# Search over biaxial strain in the (001) plane for a target volume per atom in WMoSi4 (C2/m)

The aim is to determine the biaxial strain in the (001) plane for which WMoSi4 (C2/m) attains a volume per atom of 14.07 Å³, within a tolerance of 0.03 Å³. The calculations are carried out in GPAW with PBE. Calculations are available only at the following settings: 0, +0.75, +1.5 and +2.25 %.

The first run, at 0 %, gives 13.66 Å³.
So far the result is too low. It is known that stretching a crystal usually gives it more volume. The search therefore moves to +1.5 %, which yields 13.98 Å³.
From the last two runs, a linear estimate puts the target at about +1.92 %. Of the settings available, +2.25 % lies closest, and there the result is 14.14 Å³.
Although the target of 14.07 Å³ lies between the results for +1.5 % and +2.25 %, two adjacent settings, neither result is within the tolerance, and no further setting remains. Of the two, +2.25 % is closer, with 14.14 Å³. A linear estimate places the target at about +1.92 %.